At which share of Ge replaced by C does the volume per atom of Si4Ge3Sn (P3m1) reach 17.5 Å³, within 0.4 Å³? I answer this with MACE-MPA-0 calculations in MACE. Calculations can be run at 0, 33.3, 66.7, 83.3 and 100 %, but not at values in between or beyond these.

I start at 100 %, which gives 14.3 Å³.

Because the first run, at the end of the range, gave a value that was too low, I could only move in one direction. I chose 66.7 % and obtained 17.3 Å³.

This result is close enough to the target of 17.5 Å³, and I end the search after two runs.